For HfTi3Si3Ge (Pm), which share of Ti replaced by Zr brings the transverse speed of sound to 3.583 km/s, within 0.010 km/s? Each trial is a PET-OMAD-S calculation in UPET 0.3.1. The available settings are 0, 33.3, 66.7 and 100 %. There are no runs at any other setting.

The first calculation, at 0 %, yields 3.673 km/s. We started at one end of the settings and landed too high. So the search continues on the only side left, with 33.3 %, giving 3.580 km/s. Inside the tolerance. The search finishes after two runs. Interpolated between the runs, the setting for exactly 3.583 km/s is about 32.2 %.